## Adjustment of the band gap of Ge (P6_3/mmc) by thickness of a hydrogen-capped film with (10-11) faces

The question addressed here is what thickness of a hydrogen-capped film with (10-11) faces gives Ge (P6_3/mmc) a band gap of 0.9 eV, within 0.1 eV. It is answered by a sequence of LDA calculations in CP2K. The crystal structures had been relaxed with PBE before these calculations were performed. Calculations are available only at the following settings: 7.8, 10.9, 14 and 17.1 Å.

The first run, at 14 Å, gives 0.5 eV. The result lies below the target. To establish the direction of the trend, a second run is performed at 10.9 Å, with the result 0.6 eV. The direction of the last step was correct, but its size was too small. Continuing in the same direction, the run at 7.8 Å gives 0.9 eV. With this result inside the tolerance, the search is complete after three runs.